Determination of the strain along [010] under uniaxial stress required for a target volume per atom in CoNiPdSi6 (Imm2)

Calculations at the PBEsol level with SIESTA were used to find the strain along [010] under uniaxial stress for which the volume per atom of CoNiPdSi6 (Imm2) equals 13.793 Å³ to within 0.004 Å³. Only the settings -1.6, -0.8, 0, +0.8 and +1.6 % could be sampled in the calculations.

The first calculation, performed at 0 %, yielded 13.768 Å³. The value obtained so far was too low. Since stretching a crystal usually gives it more volume, the search moved to +0.8 %, which gave 13.791 Å³. Agreement within the tolerance was thereby reached after two runs, and the search was ended.